Target: a lattice parameter c of 7.756 Å for ZnCd2Te3 (Cc), within 0.001 Å. The setting to vary is the share of Cd replaced by Hg. All runs use Stillinger-Weber in LAMMPS 22 Jul 2025. Only 0, 25, 50, 75 and 100 % can be used. Other settings are not available for runs.

The first run is at 0 %. It gives 7.780 Å. Run one sat at the edge of the available settings. It came out too high. The remaining candidates all lie on one side. Next is 50 %. Its value is 7.768 Å. A straight line through the last two runs reaches the target at about 100 %. The nearest available setting is 100 %. It gives 7.754 Å. The target falls between the values at 50 % and 100 %. The next run goes in between, at 75 %. The result is 7.756 Å. This lies within the tolerance. The search took four runs.